Control of volume per atom in SiO2 (P3_121) by biaxial strain in the (0001) plane

The aim is to find the biaxial strain in the (0001) plane that brings the volume per atom of SiO2 (P3_121) to 13.21 Å³ with a tolerance of 0.04 Å³. Calculations are carried out at the rigid-ion Morse level in LAMMPS 22 Jul 2025. Runs are available exclusively at 0, +1.2, +2.4 and +3.6 %, and no intermediate settings were examined.

The search begins at 0 %, where the value is 12.68 Å³. The present value is too low. Because stretching a crystal usually gives it more volume, the appropriate next setting is +2.4 %, and this yields 13.23 Å³. Agreement with 13.21 Å³ is thus achieved within the tolerance, concluding the search after two runs.